## Search over biaxial strain in the (100) plane for a target volume per atom in GaInSbP (Pmm2)

The task is to find the biaxial strain in the (100) plane at which the volume per atom of GaInSbP (Pmm2) reaches 29.1 Å³, within 0.1 Å³, using PBE calculations in VASP 6.6.1. Runs are possible at -2.4, -1.2, 0, +1.2 and +2.4 % only, so the answer has to be one of these settings.

With the setting at 0 %, the first result is 28.1 Å³.

So far the result is too low, and because stretching a crystal usually gives it more volume, the search moves to +2.4 %. There the calculation gives 29.1 Å³. Here the target of 29.1 Å³ is met within the tolerance, after two runs in total.